## Choice of the biaxial strain in the (001) plane for a prescribed volume per atom of Mg2Zn3O5 (Imm2)

We determine the biaxial strain in the (001) plane at which the volume per atom of Mg2Zn3O5 (Imm2) reaches 11.742 Å³ within 0.010 Å³, using rigid-ion Morse calculations in LAMMPS. Calculations are available only at the following settings: -2.25, -1.5, -0.75 and 0 %.

An initial run at -0.75 % gives 11.805 Å³. The result so far is too high. Given that stretching a crystal usually gives it more volume, -2.25 % is chosen next and yields 11.712 Å³. The linear estimate is -1.77 %. The nearest setting, -1.5 %, is calculated next and gives 11.762 Å³. The search terminates with no qualifying setting. Between the neighbouring settings -2.25 % and -1.5 % the result crosses the target of 11.742 Å³, but both values miss it by more than the tolerance. -1.5 % comes closest with 11.762 Å³, and linear interpolation locates the target at roughly -1.80 %.

The table below lists every run in the sequence in which it was carried out.

```
strain (%)  volume per atom (Å³)
-0.75                     11.805
-2.25                     11.712
-1.5                      11.762
```